### Finding a crystal with a required transverse speed of sound among crystals of four elements

The task is to find, among 11 crystals of four elements, a crystal whose transverse speed of sound is 2.85 km/s, allowing a deviation of 0.10 km/s. We calculate the candidates one after another with SevenNet-l3i5 in SevenNet. We start from earlier calculations, which provide the mean nearest-neighbour distance of each candidate. The following table summarizes them.

| candidate | mean nearest-neighbour distance (Å) |
|---|---|
| NaLaRu2O6 (P4/mmm) | 2.1236 |
| Zr2Hf3C4N (R3m) | 2.3025 |
| LuScTa2O8 (P2) | 1.9764 |
| LaScAl2O6 (P4/mmm) | 2.0126 |
| MgCd3Se3S (R3m) | 2.6159 |
| Li2Zn2AgAu (P-6m2) | 2.6089 |
| CsRb3K2Br6 (Cmmm) | 3.5558 |
| Ca4Zr4S11O (P1) | 2.5143 |
| MgZn3Cd2O6 (Cm) | 2.0268 |
| Ti2TaWSi4 (Pmm2) | 2.6076 |
| Mg4TeSeS2 (Cm) | 2.5336 |

It helps to know a trend seen in earlier results for crystals of four elements: a larger mean nearest-neighbour distance usually comes with a lower transverse speed of sound. We rely on this trend when picking candidates.

The first candidate is MgCd3Se3S, with a calculated transverse speed of sound of 1.85 km/s. The result lies below the target. We therefore turn to NaLaRu2O6, which has a smaller mean nearest-neighbour distance of 2.1236 Å, and obtain 2.72 km/s. From a straight line through the last two results we estimate a mean nearest-neighbour distance of about 2.0500 Å. The best match among the remaining crystals is MgZn3Cd2O6 (2.0268 Å), for which we find 2.34 km/s. The result for MgZn3Cd2O6 has moved away from the target, contrary to the rule of thumb. This shows that the mean nearest-neighbour distance is not the only factor that matters. We are below the target, so we look for a smaller mean nearest-neighbour distance. The choice falls on LuScTa2O8, with 1.9764 Å, which gives 2.83 km/s. With this result we have found the crystal we were looking for, and no further candidates need to be examined.